Screening crystals that contain phosphorus for a target density of states near the Fermi level

This search examines 10 crystals that contain phosphorus for a density of states near the Fermi level of 0.374 states/eV per atom, with a tolerance of 0.010 states/eV per atom. Each candidate is calculated individually with PBEsol, using VASP. The volume per atom of each candidate is known from earlier calculations and is listed below.

| candidate | structure | volume per atom (Å³) |
|---|---|---|
| BaNi2P2 | I4/mmm | 17.7 |
| Li2PbAsP | P4mm | 20.9 |
| SrPd2BiP | I4mm | 21.3 |
| ZnCu2P2 | I4/mmm | 14.2 |
| AlIn2Sb2P | P3m1 | 29.6 |
| Cu2SiSnP4 | I-4 | 19.1 |
| CdGe2SnP4 | Cm | 21.8 |
| CdSnP2 | P3m1 | 25.3 |
| Y2AlP3 | P-6m2 | 20.4 |
| Li2GaPTe | P4/mmm | 19.6 |

Since earlier results for crystals that contain phosphorus show a lower density of states near the Fermi level mostly where the volume per atom is larger, the candidates are chosen with this in view. Starting with AlIn2Sb2P, one obtains a density of states near the Fermi level of 0.062 states/eV per atom. As the result falls short of the target, the next candidate should have a smaller volume per atom. CdGe2SnP4, at 21.8 Å³, is chosen and yields 0.374 states/eV per atom. It is thus the crystal that was sought, and the search ends here.